The task is to find which of 10 crystals of two elements has a minimum optical phonon frequency of 285 cm⁻¹, within 10 cm⁻¹. The minimum optical phonon frequency is calculated for one candidate at a time with PBE in Quantum ESPRESSO. The table below lists the volume per atom of every candidate, as known from earlier calculations.

| candidate | structure | volume per atom (Å³) |
|---|---|---|
| RuTe2 | Pnnm | 23.671 |
| MoP | WC type | 14.543 |
| BP | wurtzite | 11.752 |
| TeO2 | P4_32_12 | 15.757 |
| MoN | WC type | 10.161 |
| NbN | NiAs type | 10.909 |
| NbB2 | P6/mmm | 9.265 |
| SnO2 | Pbcn | 12.333 |
| LiC | Immm | 11.742 |
| Ga2Au | antifluorite | 19.853 |

To choose the next candidate, the workflow relies on earlier results for crystals of two elements: in these, a larger volume per atom mostly comes with a lower minimum optical phonon frequency. For the first candidate, TeO2, the calculation gives 54 cm⁻¹. Since the value is too low, we pick NbB2, whose volume per atom is smaller at 9.265 Å³. The calculation gives 419 cm⁻¹. The linear estimate from the last two results is a volume per atom of about 11.648 Å³. We take LiC, the nearest candidate left with 11.742 Å³, and obtain 287 cm⁻¹. That is close enough: LiC gives 287 cm⁻¹. The search took three runs.